**GaP (zinc blende): pressure required for a specified lattice parameter a**

The task is to find the pressure at which the lattice parameter a of GaP (zinc blende) reaches 5.4689 Å, within 0.0010 Å. Each run is an r2SCAN calculation in GPAW. Calculations can be performed at 0, 0.5, 1 and 1.5 GPa only.

At 1 GPa, the first run yields 5.4589 Å. The result is too low, and because pressure usually shortens the lattice parameters, the search moves to 0 GPa. This run gives 5.4787 Å. A straight line through the last two runs reaches the target at about 0.49 GPa. The nearest available setting is 0.5 GPa, which gives 5.4685 Å. This is within the tolerance of the target, and the search ends after three runs.